# Screening crystals of space group I4/mmm that contain aluminium for a target elastic constant C11

This search looked for a crystal among 9 crystals of space group I4/mmm that contain aluminium whose elastic constant C11 was 206.5 GPa to within 7.0 GPa. Each candidate was calculated separately with MACE-MPA-0 in MACE.

Earlier calculations had already given formation energy for every candidate. These values are listed below.

```
candidate      formation energy (eV/atom)
HfMn4Al8                            −0.35
VAl3                                −0.27
TaMn4Al8                            −0.26
Al6Cu2Ru                            −0.25
Al4Sn                                0.10
HfAl3                               −0.39
Ti2AlCu                             −0.24
TaNbAl2Pb4O12                       −2.29
Sc2AlInN4                           −1.12
```

For crystals of space group I4/mmm that contain aluminium, earlier results indicated that elastic constant C11 mostly fell as formation energy rose, with a higher formation energy giving a lower elastic constant C11. Candidates were chosen accordingly.

1. The first calculation, for VAl3, gave 177.7 GPa.
2. To bring the value up toward the target, HfAl3 was taken next for its lower formation energy of −0.39 eV/atom. The result was 210.9 GPa.

This crystal met the tolerance, and the search ended with it. In total, two runs were made.